Calculations with HSE06@PBE in GPAW are used to determine the biaxial strain in the (001) plane at which the minimum direct gap of SiGe (zinc blende) equals 2.643 eV, within 0.030 eV. The crystal structures had been relaxed with PBEsol before these calculations were made. The settings at which a calculation may be performed are restricted to -1.6, -0.8, 0, +0.8 and +1.6 %.

A first run is made at 0 %, and a value of 2.499 eV is obtained.

As the result lies too low and one run gives no direction, a second calculation is carried out at -1.6 %. It yields 2.648 eV. This is within the tolerance, and the search is ended.